**Selection of crystals that contain silicon by maximum zone-centre phonon frequency without LO shift**

The question was which of 11 crystals that contain silicon had a maximum zone-centre phonon frequency without LO shift of 347 cm⁻¹, within 4 cm⁻¹. It was answered by PBEsol calculations in GPAW 26.7.0, one candidate after another. The mean nearest-neighbour distance of each candidate was known from earlier calculations and is listed below.

| candidate | mean nearest-neighbour distance (Å) |
|---|---|
| TiSi3O8 (Cmmm) | 1.800 |
| NiIrSi4 (P4/mmm) | 2.372 |
| VWSi2Ge2 (P4/mmm) | 2.564 |
| SiSn (P6_3/mmc) | 2.467 |
| CeRu2Si2 (I4/mmm) | 2.534 |
| Si5Sn (I-4m2) | 2.405 |
| Ru4SiGe3 (R3) | 2.427 |
| Si2Sn (Imm2) | 2.434 |
| WSi2 (P4/mmm) | 2.418 |
| ZrHfSiGe (P4/mmm) | 2.679 |
| NiRuSi4 (P4/mmm) | 2.357 |

For crystals that contain silicon, earlier results indicated that the maximum zone-centre phonon frequency without LO shift is mostly lower where the mean nearest-neighbour distance is larger. This was used to pick candidates.

1. The first calculation, for NiIrSi4, gave a maximum zone-centre phonon frequency without LO shift of 424 cm⁻¹.
2. Being too high, this pointed to a crystal with a larger mean nearest-neighbour distance. The choice was SiSn, with 2.467 Å, and it gave 449 cm⁻¹.
3. Contrary to the rule of thumb, SiSn took the value further from the target. The mean nearest-neighbour distance alone did not decide the outcome, and the search went on. To bring the value down, a larger mean nearest-neighbour distance was needed. VWSi2Ge2, with a mean nearest-neighbour distance of 2.564 Å, came next and gave 411 cm⁻¹.
4. This was too high, so a crystal with a larger mean nearest-neighbour distance came next: ZrHfSiGe, with a mean nearest-neighbour distance of 2.679 Å. It gave 348 cm⁻¹.

This crystal satisfied the target within the tolerance, and no further candidates were checked.